This section determines the biaxial strain in the (110) plane at which WSi2 (I4/mmm) attains a density of 10.16 g/cm³, within 0.05 g/cm³, using r2SCAN calculations carried out in the unnamed code. Calculations are available at -3, -1.5, 0, +1.5 and +3 % and at no other settings.

The first run, at 0 %, gives 9.90 g/cm³.

With the current result too low, the next step follows from the fact that stretching a crystal usually lowers its density. That step is −1.5 %, and its value is 10.16 g/cm³.

This lies within the tolerance of the target, and the search ends after two runs.